Question: which of 12 crystals that contain silicon has a maximum zone-centre phonon frequency without LO shift of 699 cm⁻¹, within 20 cm⁻¹? Method: PBE in CP2K 2026.2, one candidate per run. Earlier calculations provide these values of the mean nearest-neighbour distance:

```
candidate,structure,mean nearest-neighbour distance (Å)
PtSi,P4/nmm,2.44
GeSiC2,P3m1,1.92
Ba2Si3,Imm2,2.77
NbSiC2,P-4m2,1.97
PdPtSi,P-62m,2.46
HfTi3Si2Ge2,Pm,2.56
NbSiAs,P4/nmm,2.62
ZnSiN2,P-6m2,1.94
Si3Ge,P2/m,2.38
ZrCoSi2,P4/mmm,2.72
SiGe7,P-43m,2.46
Sr2SiCO6,R32,1.66
```

Earlier results for crystals that contain silicon show that a larger mean nearest-neighbour distance mostly goes with a lower maximum zone-centre phonon frequency without LO shift. This guides the choice of candidates. Starting with SiGe7 gives 360 cm⁻¹. Too low. NbSiC2 is chosen next for its smaller mean nearest-neighbour distance of 1.97 Å. The result is 690 cm⁻¹. That is close enough to 699 cm⁻¹. This crystal is the one looked for.